## Finding the pressure that gives K2SrH2Br2 (P4/mmm) a chosen minimum direct gap

The target is a minimum direct gap of 3.14 eV for K2SrH2Br2 (P4/mmm), with a tolerance of 0.03 eV. Runs with rSCAN in Quantum ESPRESSO are made at different values of the pressure until it is met. All calculations start from structures that had been relaxed with r2SCAN+D3(BJ). The accessible settings are limited to 0, 2, 4 and 8 GPa.

Starting at 0 GPa, the calculation returns 3.36 eV. The first run used an extreme setting, and its value was too high. Only settings on one side therefore remain. The next run uses 4 GPa. It gives 3.19 eV. The right direction is now known, but more is needed. The next run at 8 GPa gives 3.05 eV. No available setting meets the target of 3.14 eV. The results for 4 GPa and 8 GPa lie on either side of it. 4 GPa comes closest, at 3.19 eV. Linear interpolation places the target near 5.4 GPa.

All runs discussed so far are collected in the following table, in the order of their execution.

```
pressure (GPa)	minimum direct gap (eV)
0	3.36
4	3.19
8	3.05
```